Search over biaxial strain in the (001) plane for a target in-plane stress of WO2 (rutile)

At which biaxial strain in the (001) plane does the in-plane stress of WO2 (rutile) reach 15.665 GPa, within 2.000 GPa? Calculations with LDA in VASP answer this. Runs are possible only at -3, -1.5, +1.5 and +3 %.

The search begins at -1.5 %, which gives -11.056 GPa.

So far the value is too low. It is known that more stretching needs more tensile stress. This points to +3 % as the next setting. The result is 20.243 GPa.

The runs at -1.5 % and +3 % bracket the target. The next run is at +1.5 %, which lies between the two. It gives 10.543 GPa.

The search ends without a match. Between the neighbouring settings +1.5 % and +3 %, the results bracket 15.665 GPa. Neither is close enough. The best is +3 %, with 20.243 GPa. A straight line puts the target at about +2.3 %.

All runs are listed below in the order they were made.

```
strain (%)	in-plane stress (GPa)
-1.5	-11.056
3	20.243
1.5	10.543
```